Using rev-vdW-DF2 in VASP, we calculate the volume per atom of 11 crystals that contain vanadium one at a time until one comes to 21.54 Å³, within 0.10 Å³. For every candidate we already know the mean atomic mass, given in the following table.

| candidate | mean atomic mass (u) |
|---|---|
| TiVPtSe6 (P3m1) | 85.30 |
| HfVPtSe6 (P3m1) | 99.82 |
| HfVSeS3 (P3m1) | 67.43 |
| VWTeSe3 (P3m1) | 99.88 |
| VFe2Se4 (C2/m) | 68.36 |
| VPtS4 (P-3m1) | 62.38 |
| V2Ge2Te5 (P-3m1) | 98.35 |
| VMoSnSe6 (P3m1) | 82.16 |
| VSnPbC (P3m1) | 97.22 |
| VWMo2Se8 (Pmm2) | 88.20 |
| V2WSe4S2 (P3m1) | 73.97 |

To choose the next candidate, we rely on a trend seen in earlier results for crystals that contain vanadium: a higher mean atomic mass mostly comes with a larger volume per atom.

V2WSe4S2 goes first, with a volume per atom of 19.85 Å³.

Too low, so we move to a higher mean atomic mass and try TiVPtSe6 (85.30 u). Its result is 21.14 Å³.

Drawing a straight line through the last two points, we expect the target at a mean atomic mass of roughly 88.81 u. VWMo2Se8, with 88.20 u, is nearest among those left. Its result is 20.34 Å³.

The result for VWMo2Se8 moved away from the target, against the rule of thumb, so the mean atomic mass is not all that counts. We carry on with the search. To bring the result up, we choose VSnPbC, whose mean atomic mass is higher at 97.22 u. The calculation gives 20.06 Å³.

The rule of thumb fails for VSnPbC, whose result lies further from the target. So the mean atomic mass is not all that counts. We continue. To bring the result up, we choose VWTeSe3, whose mean atomic mass is higher at 99.88 u. The calculation gives 21.50 Å³.

This crystal meets the target of 21.54 Å³ within the tolerance, which ends the search after five runs.